Using the unnamed code with r2SCAN, we search for the pressure at which Ga5Sb4P (P4/mmm) reaches a lattice parameter a of 3.5006 Å, within 0.0060 Å. Calculations are available only at the following settings: 0, 1.5, 3, 4.5 and 6 GPa.

At 1.5 GPa, the first calculation gives 3.5880 Å.

The value so far is too high. Since pressure usually shortens the lattice parameters, the next setting should lie on the side this indicates, so we try 4.5 GPa. It gives 3.5204 Å.

Taking the last two runs and joining them with a straight line, we expect the target at roughly 5.4 GPa. The closest available setting, 6 GPa, gives 3.4980 Å.

The search therefore ends after three runs, since the result is within the tolerance.